The goal is to find the share of N replaced by As at which the longitudinal speed of sound for InN (zinc blende) comes to 4.00 km/s, within 0.07 km/s. I ran PET-OMAD-S calculations in UPET 0.3.1 at several settings. For reference, the setup only allows runs at 0, 25, 50, 75 and 100 %.

Starting at 0 %, the result is 5.38 km/s. That first value was too high, and because it came from the setting at the edge of the range, there's just one direction left to try. 25 % came next and gave 4.72 km/s. A straight line through the last two runs hits the target at about 52 %. The nearest setting available is 50 %, which gives 4.50 km/s. The value moved towards the target without reaching it, so 100 %, further along, is next. It comes out at 4.00 km/s. That sits within the tolerance of the target, so no further runs are needed. Total: four runs.